For BN (wurtzite), the maximum zone-centre vibration frequency should reach 931 cm⁻¹, give or take 20 cm⁻¹. The setting varied is the share of N replaced by P, and each run uses PBE in the unnamed plane-wave code. Runs are available only at the following settings: 0, 33.3, 66.7, 83.3 and 100 %.

The first run, at 0 %, gives 1110 cm⁻¹.

A first run at the edge of the range gave too high a value. There is nothing further out to try, so the search moves inward to 66.7 %, which yields 924 cm⁻¹.

This result is close enough to the target of 931 cm⁻¹, and the search stops after two runs.